Target volume per atom 16.4 Å³, tolerance 0.6 Å³, among 9 crystals that contain germanium. Calculations one candidate at a time, MACE-MPA-0 in MACE 0.3.16.

Each candidate's mean atomic mass is already available:

| candidate | structure | mean atomic mass (u) |
|---|---|---|
| Ge3Sb4 | P31c | 100.70 |
| Mg4SiGe3N8 | P1 | 28.45 |
| Zr2Ge2SO | P4mm | 62.63 |
| Sc2Ge3Te3Se3 | C2/m | 84.32 |
| CaGeH2O4 | I-42d | 22.34 |
| ScGe2Sb3Se8 | C222 | 84.80 |
| SiGe5 | P-62m | 65.21 |
| MoSiGe | Pmn2_1 | 65.55 |
| SiGe2SnO8 | C2/c | 35.00 |

Earlier results for crystals that contain germanium show that a higher mean atomic mass mostly goes with a larger volume per atom. This guides the choice of the next candidate.

Starting with ScGe2Sb3Se8, the volume per atom comes out as 26.0 Å³. The result is too high. The next candidate is Zr2Ge2SO, with a lower mean atomic mass of 62.63 u. It gives 16.2 Å³. This crystal meets the target within tolerance, found after two runs. End of search.